Here is the question. At which pressure does the minimum direct gap of NaF (rock salt) reach 11.3 eV, within 0.1 eV? We answer it with G0W0@PBE calculations in ABINIT. The atoms were not relaxed in these runs. That step had been done before, with r2SCAN. Nothing between the listed points is computed. The available settings are 0, 3, 6 and 9 GPa.

At 0 GPa, the first run gives 10.9 eV. At the extreme setting used first, the computed value is too low. The remaining settings lie on a single side, and 6 GPa is taken next. It gives 11.6 eV. Draw a straight line through the last two runs. It hits the target at about 3.4 GPa. The nearest setting we can use is 3 GPa, and it gives 11.3 eV. That result falls inside the tolerance. The search ends here, with three runs in total.